For Ba2ScBiO6 (P4/mmm), the biaxial strain in the (001) plane is varied until the volume per atom comes to 15.8 Å³ within 0.1 Å³. Method: PET-OMat-S, program: UPET. Only the settings 0, +1.5, +3 and +4.5 % are available for calculation.

Starting at 0 %, a value of 15.5 Å³ is found.

The value so far is too low. Since stretching a crystal usually gives it more volume, the next setting was taken on the side this indicates: +1.5 %, which gave 15.9 Å³. This meets the target of 15.8 Å³ within the tolerance. No further runs were made.